To find the biaxial strain in the (100) plane at which SiGe (Pmma) has a volume per atom of 20.9 Å³ (within 0.1 Å³), calculations were run with PBEsol using Quantum ESPRESSO. Calculations exist at -3, -2, -1 and 0 %. Settings in between were not run.

The first setting tried is 0 %, and the result is 21.3 Å³. So far the value is too high. It is known that stretching a crystal usually gives it more volume. This points to -1 % as the next setting, and the run there gives 20.9 Å³. This is within the tolerance, and the search ends after two runs.